The question is which pressure gives Ag3SI (Pm-3m) a volume per atom of 23.06 Å³, to within 0.04 Å³. I answered it with PBEsol calculations in the unnamed plane-wave code. Runs are only available at -2, 0, 0.3, 0.7, 1.5, 3, 5, 7.5 and 10 GPa.

I started at 0.7 GPa and got 22.82 Å³. The value is too low, and since pressure lowers the volume per atom, the next run uses 0.3 GPa. It gives 22.97 Å³.

The last two runs, joined by a straight line, put the target near 0.06 GPa. The closest available, 0 GPa, gives 23.08 Å³. That is close enough, so the search stops after three runs.

The runs described above, in order:

| pressure (GPa) | volume per atom (Å³) |
|---|---|
| 0.7 | 22.82 |
| 0.3 | 22.97 |
| 0 | 23.08 |